**Finding the strain along [001] under uniaxial stress at which Zr4Hf3Sn (Pmm2) has the desired density**

At what strain along [001] under uniaxial stress does the density of Zr4Hf3Sn (Pmm2) reach 9.12 g/cm³, within 0.01 g/cm³? This is determined by calculations with PBE in VASP. The available settings are limited to 0, +1.5, +3 and +4.5 %, and no runs can be made at other values.

Starting at 0 %, the result is 9.27 g/cm³. The value obtained is too high. Physically, stretching a crystal usually lowers its density. The search accordingly proceeds to +1.5 %, with a result of 9.22 g/cm³. Drawing a straight line through the last two results places the target at about +4.5 %. The run is made at +4.5 %, the nearest setting, and gives 9.12 g/cm³. With 9.12 g/cm³ at +4.5 %, the target of 9.12 g/cm³ is met after three runs.